You wanted to know what strain along [010] under uniaxial stress brings the volume per atom of FeCoNiPd (Pmmm) to 11.777 Å³, give or take 0.008 Å³. I ran PBEsol calculations in Quantum ESPRESSO 7.5 to find out. We can run at -3, -1.5, 0, +1.5 and +3 %, but not at anything in between or beyond those.

The first run, at 0 %, gave 11.806 Å³. Because stretching a crystal usually gives it more volume, a value that is too high tells you which side of the range to search. I therefore went to -3 % and got 11.738 Å³.

Drawing a straight line through the last two results gives about -1.3 % for the target. The closest setting I could use was -1.5 %, and there the result was 11.772 Å³. That falls within the tolerance, so no further runs were needed.